For YScInN3 (Imm2), find the strain along [001] under uniaxial stress that gives a mean nearest-neighbour distance of 2.302 Å, to within 0.001 Å. You compute each setting with MS2 in VASP 6.6.1. You can run the calculation only at -1.5, -0.75, 0, +0.75 and +1.5 %.

The first run, at 0 %, gives 2.298 Å.

The current value is too low. From physics we know that stretching a crystal usually moves its atoms apart, so +0.75 % is the sensible next choice. It yields 2.302 Å. The value is within the tolerance, and the search ends after two runs.